Finding the share of Na replaced by Li that gives NaRhO2 (R-3m) a chosen band gap

For NaRhO2 (R-3m) I look for the share of Na replaced by Li at which the band gap comes to 3.311 eV, within 0.008 eV, using HSE06 calculations in VASP 6.6.1. Before these calculations, the structures had been relaxed with another method, namely PBE. For this question I work with the settings 0, 33.3, 66.7 and 100 % only, because those are the ones at which a run can be done.

At 33.3 % I obtain 3.167 eV. So far the result is too low, but one point alone does not show the direction. At 66.7 % I obtain 3.209 eV.

The last step went the right way but not far enough, so I go on to 100 %. This gives 3.306 eV. This is near enough to 3.311 eV, and the search is finished.